The aim is to find the pressure that gives TaNbN2 (Pmm2) a volume per atom of 10.016 Å³, to within 0.020 Å³. Runs with LDA in GPAW 26.7.0 settle the question. Runs are available only at the following settings: 0, 5, 10 and 15 GPa.

The search starts at 0 GPa, which gives 10.390 Å³. Going to 10 GPa is the natural next step, because the value is too high and pressure lowers the volume per atom. The run at 10 GPa gives 10.125 Å³. Drawing a straight line through the last two results puts the target near 14.1 GPa. The closest setting on offer is 15 GPa, and it gives 10.005 Å³. The result lies within the tolerance, and the search is finished.

For reference, here are all the runs described above, in the order they were carried out.

| pressure (GPa) | volume per atom (Å³) |
|---|---|
| 0 | 10.390 |
| 10 | 10.125 |
| 15 | 10.005 |